The question here is at which pressure the lattice parameter c of Si3Ge2SnC2 (Cmm2) reaches 5.148 Å, within 0.005 Å. We answer it with GFN1-xTB calculations in tblite. We were able to run the calculations at 0, 2.5, 5 and 7.5 GPa, and at no other settings.

The first run, at 0 GPa, gives 5.218 Å. Because pressure usually shortens the lattice parameters, a result that is too high tells us which side of the range to try next. We therefore choose 5 GPa and obtain 5.151 Å. This is within the tolerance of the target, so the search ends here.